# Selecting among crystals that contain hafnium by band gap

Among 14 crystals that contain hafnium, we searched for one with a band gap of 1.2 eV, within 0.2 eV, calculating the band gap with HSE06@PBE in GPAW 26.7.0 for one candidate at a time. The calculations were carried out on structures relaxed with PBE.

The following table contains the mean atomic mass of all candidates, which was known in advance.

```
candidate           structure  mean atomic mass (u)
Hf2N2O                 Cmc2_1                  80.2
Zr3HfO8                    P1                  48.3
Zr2HfO6                 P-3m1                  50.8
HfSiO4                   R-3m                  45.1
HfZn4SnO8                P2/m                  49.1
HfZnP2                    R3m                  76.5
ZrHf2SiSe8                 Cm                  92.3
SrHfSnPbO6               Pmmm                  68.8
HfInN2F                 P-6m2                  68.1
HfSiGeSn3N8                Pm                  53.4
HfCO4                      Cc                  42.4
BaHfS3       cubic perovskite                  82.4
HfSn3O8                  P2/m                  55.2
Hf2SiPbO8               I-4m2                  60.0
```

Among crystals that contain hafnium, a higher mean atomic mass had mostly gone with a smaller band gap in earlier results, and this was used to select the next candidate. The calculation for HfSiO4, the first candidate, yielded 6.4 eV. This result was too high, so a crystal with a higher mean atomic mass was taken next: ZrHf2SiSe8, with 92.3 u, gave 1.2 eV. This value fell within the tolerance, so the crystal was accepted and the search was concluded.